In this example we ask at which shear strain between [001] and [110] the band gap of Mg2SiO4 (spinel) reaches 6.48 eV, within 0.01 eV. We answer the question with calculations using HSE06+D3(BJ) in VASP. The geometry of each crystal was fixed in advance by a relaxation with PBE. In the present case, a calculation can be run at 0, +1.8, +3.6 and +5.4 % only.

At 0 %, the calculated value is 6.62 eV. Since the first run sat at the edge of the available settings and its value was too high, the remaining settings all lie on one side. Of these, +1.8 % is tried next and gives 6.57 eV. If we draw a straight line through the last two runs, it meets the target at roughly +5.0 %. We therefore take the nearest available setting, +5.4 %, and obtain 6.38 eV. The last two runs define a straight line, which crosses the target at approximately +3.5 %. At the nearest available setting, +3.6 %, we obtain 6.48 eV. Since this value is close enough to the target of 6.48 eV, the search is complete. It took four runs.

Each run mentioned in this section appears in the table below, in chronological order.

```
strain (%),band gap (eV)
0,6.62
1.8,6.57
5.4,6.38
3.6,6.48
```